**Tuning the lattice parameter a of ScNbO4 (P-4m2) by pressure**

The aim is to find the pressure that brings the lattice parameter a of ScNbO4 (P-4m2) to 3.495 Å, to within 0.003 Å. Each run is a calculation with PBE in CP2K. Calculations are available only at 0, 3, 6 and 12 GPa.

The first run, at 0 GPa, gives 3.521 Å. So far the value is too high. It is known that pressure usually shortens the lattice parameters, and this points to 6 GPa as the next setting. The calculation there gives 3.494 Å. That is close enough to the target of 3.495 Å, and the search stops here. Between the runs, a value of exactly 3.495 Å would lie at roughly 5.78 GPa.